# Finding the share of Se replaced by Te that sets the mean nearest-neighbour distance of Sn4Se3S5 (R3m)

At which share of Se replaced by Te does the mean nearest-neighbour distance of Sn4Se3S5 (R3m) reach 2.66 Å, within 0.01 Å? Calculations with r2SCAN in the unnamed code answer this. Runs are possible only at 0, 33.3, 66.7 and 100 %.

The first run is at 100 %. It gives 2.68 Å. The first value was too high, and it came from an end setting. Only one direction is open. The next run uses 66.7 % and gives 2.66 Å. The search ends here. At 66.7 %, the value is 2.66 Å, within the tolerance.